**Screening of crystals that contain nitrogen for a set minimum direct gap**

The aim is to find, among 10 crystals that contain nitrogen, one with a minimum direct gap of 2.27 eV, within 0.10 eV. Candidates are calculated one at a time with PBE in FLEUR. Structures used here come from an earlier relaxation with PBEsol.

The table lists the mean atomic mass of each candidate, which is already known.

| candidate | structure | mean atomic mass (u) |
|---|---|---|
| Sc2AlN3 | I4/mmm | 26.49 |
| NaPN2 | I-42d | 20.49 |
| Al7InN8 | P4/mmm | 25.98 |
| Ca6AsPN2 | P4/mmm | 37.44 |
| ScAl2N3 | P-3m1 | 23.49 |
| Sc5AlN6 | P31m | 27.98 |
| GaAlN2 | P4/mmm | 31.18 |
| Al4GaN5 | R-3m | 24.77 |
| Y2ScGaN4 | P4mm | 43.56 |
| YSc2In3N6 | Cm | 50.61 |

Guiding the choice here is a trend from earlier results for crystals that contain nitrogen, in which a higher mean atomic mass mostly comes with a smaller minimum direct gap.

Starting with NaPN2, the minimum direct gap comes out as 4.89 eV. Since the result is too high, Ca6AsPN2 is chosen for its higher mean atomic mass (37.44 u). It gives 0.72 eV. Drawing a straight line through the last two results points to a mean atomic mass of about 31.14 u. GaAlN2, with 31.18 u, is nearest among those left and gives 2.28 eV. That value lies within the tolerance, and the search among crystals ends here after three runs.